**Which pressure gives BaSrHfTiO6 (F-43m) the wanted density**

Which pressure puts the density of BaSrHfTiO6 (F-43m) at 7.57 g/cm³, allowing 0.03 g/cm³ either way? Runs with PBEsol in Quantum ESPRESSO provide the answer. The calculations could be run only at 0, 5, 10, 15 and 20 GPa.

The search begins at 0 GPa, which gives 6.93 g/cm³.

A known effect guides the next step: pressure raises the density. The value so far is too low. So the search moves to 5 GPa. That run gives 7.11 g/cm³.

A linear estimate from the last two runs puts the target near 17.8 GPa. We run at 20 GPa, the nearest setting. The result is 7.59 g/cm³.

The value falls within the tolerance. With three runs, the search is complete.